Problem: which of 12 crystals that contain indium has a minimum optical phonon frequency of 100.1 cm⁻¹, to within 8.0 cm⁻¹? We calculate the minimum optical phonon frequency with r2SCAN in VASP 6.6.1, one candidate at a time. The bulk modulus of every candidate is already known from previous calculations. The values are collected here:

```
candidate,bulk modulus (GPa)
In2Au (antifluorite),69.37
InB3N4 (P-43m),279.65
Al2InBi3 (P3m1),41.08
InBP2 (R3m),89.21
TiInFeCo (F-43m),186.66
InNiBi (half-Heusler),82.06
In4Sb3P (P-4m2),48.24
InF3 (R-3c),24.33
In3AsP2 (I-4m2),64.59
BaIn3 (Cu3Au type),33.59
InTlTe2 (I4/mcm),22.99
AlIn2As3 (I-4m2),63.90
```

For crystals that contain indium, earlier results suggest a simple rule: a higher bulk modulus usually means a higher minimum optical phonon frequency. We let this rule steer the search. Our first candidate, AlIn2As3, gives 55.1 cm⁻¹. The result is below target, so InBP2, with a higher bulk modulus of 89.21 GPa, is next. It gives 96.7 cm⁻¹. This crystal matches the target of 100.1 cm⁻¹, and the search ends after two runs.